The goal is a volume per atom of 10.056 Å³ for Si3Ge3N8 (R-3m), within 0.100 Å³. We vary the share of Ge replaced by Zr and calculate each setting with MACE-MPA-0 in MACE 0.3.16. We pick the answer from 0, 33.3, 66.7 and 100 %, because those are the only settings we can run.

Starting at 0 %, we obtain 9.271 Å³.

Our first run sits at an extreme setting, and its value comes out too low. Only settings on one side remain, so we try 33.3 % next, which gives 10.043 Å³. The result falls within the tolerance, and we stop after two runs.